The task is to find, among 14 crystals of space group P4/mmm, one with a volume per atom of 8.65 Å³ within 0.30 Å³. Candidates are calculated one by one with PET-OMat-S in UPET.

The mean atomic mass of the candidates, known in advance, is listed below.

```
candidate   mean atomic mass (u)
Al7GaN8                       23
Al9Ni2Pt                      46
Mn2AlAu                       83
InAuPd2                      131
Ca2ZrPbO6                     47
CoRuSi2                       54
LaNbSn2O6                     57
FeCo2SnB                      61
Al4CoNiRh2                    54
ZnAl3Co12                     53
DyIn5Rh                      120
TiZn2Pd                       71
Y2Ga8Cu                       73
Zn4Ni5Si                      58
```

For crystals of space group P4/mmm, earlier results link a higher mean atomic mass to a larger volume per atom in most cases. The choice of the next candidate follows this trend. The search starts with TiZn2Pd, which gives 15.10 Å³. This is too high, so the next candidate has a lower mean atomic mass: Al9Ni2Pt, at 46 u. It gives 14.35 Å³. Too high, so the search moves to a lower mean atomic mass. The choice is Al7GaN8, with 23 u, which gives 8.59 Å³. The result lies within the tolerance, so this crystal is the one sought. The search took three runs.